**Band gap of ZnTe (P6_3mc) as a function of pressure**

Task: find the pressure that brings the band gap of ZnTe (P6_3mc) to 2.54 eV (tolerance 0.04 eV). Method: HSE06@PBE, program: GPAW 26.7.0. The structures used here are those relaxed with PBEsol. Runs can be carried out at 0, 2, 4 and 6 GPa and at no other setting.

Starting at 2 GPa gives 2.43 eV. Too low. To find the direction, a second run follows at 0 GPa, with the result 2.22 eV.

The last step went the wrong way, so the next run is at 4 GPa, on the other side. It gives 2.62 eV. No setting meets the tolerance. The target 2.54 eV lies between the results for 2 GPa and 4 GPa, which are neighbours, but neither result is close enough. The closest is 4 GPa, with 2.62 eV. A straight line between the two results reaches the target at about 3.2 GPa.